We sought, among 13 crystals that contain rhodium, a crystal with a formation energy of -0.765 eV/atom, within 0.040 eV/atom. The formation energy was calculated for one candidate at a time with PBEsol in VASP 6.6.1. For all candidates, the mean atomic mass is available beforehand, as listed below.

| candidate | structure | mean atomic mass (u) |
|---|---|---|
| AlRh | R-3m | 64.95 |
| RhIr3Sb4Se4 | R3 | 123.54 |
| AlCo2Rh | Pmmm | 61.94 |
| BaSrRh2O6 | P4/mmm | 52.68 |
| Ti2RhRu | P4/mmm | 74.93 |
| AlGaCu2Rh2Ru2 | P4mm | 78.97 |
| Ni2Pt2RhRu | C2 | 118.59 |
| CoRhRu2 | Pmm2 | 91.00 |
| Al3CoNiRh | Immm | 50.25 |
| Co6Rh | Cmcm | 65.22 |
| PtRhRu2 | P3m1 | 125.03 |
| Al6CoPtRh4 | P4/mmm | 68.96 |
| Li4CdRh2Pb | R3m | 69.15 |

Among crystals that contain rhodium, a higher mean atomic mass has in earlier results mostly gone with a higher formation energy. The selection of candidates was guided accordingly.

We began with RhIr3Sb4Se4, obtaining a formation energy of -0.517 eV/atom. As the result exceeds the target, we turned to CoRhRu2, whose mean atomic mass is lower (91.00 u). The calculated value is 0.072 eV/atom. Contrary to the expected trend, CoRhRu2 moves the result away from the target, so the mean atomic mass cannot be the sole guide. As the result exceeds the target, we turned to Al3CoNiRh, whose mean atomic mass is lower (50.25 u). The calculated value is -0.760 eV/atom. Its value matches the target of -0.765 eV/atom within the tolerance, so this is the crystal being looked for.